The task is to find the pressure at which the density of TaPb2BiO6 (P4/mmm) reaches 10.065 g/cm³, within 0.030 g/cm³. Calculations with PBE in SIESTA answer this. Calculations are available only at 0, 3, 6 and 9 GPa.

The search starts at 0 GPa. The result is 9.411 g/cm³. A result that is too low calls for a change of setting. The change is chosen because pressure raises the density. 3 GPa is taken next. It yields 9.641 g/cm³. The last two runs define a straight line. It meets the target at about 8.5 GPa. The next run is at 9 GPa, the nearest available setting, and gives 10.069 g/cm³. The target of 10.065 g/cm³ is reached within the tolerance. The search ends after three runs.